We run VASP with PBE at several values of the pressure until the density of VFeNiSi (I-4m2) lies within 0.02 g/cm³ of 7.47 g/cm³. The setup permits runs at 0, 4, 8, 12 and 16 GPa. No intermediate or further settings enter the calculation.

Starting at 0 GPa, we find 6.99 g/cm³. So far the value is too low. We know that pressure raises the density. The next run therefore uses 4 GPa and returns 7.12 g/cm³.

A straight line through the last two runs reaches the target at about 14.8 GPa. The nearest available setting is 16 GPa, and it gives 7.47 g/cm³. With this result inside the tolerance around the target of 7.47 g/cm³, the search concludes after three runs.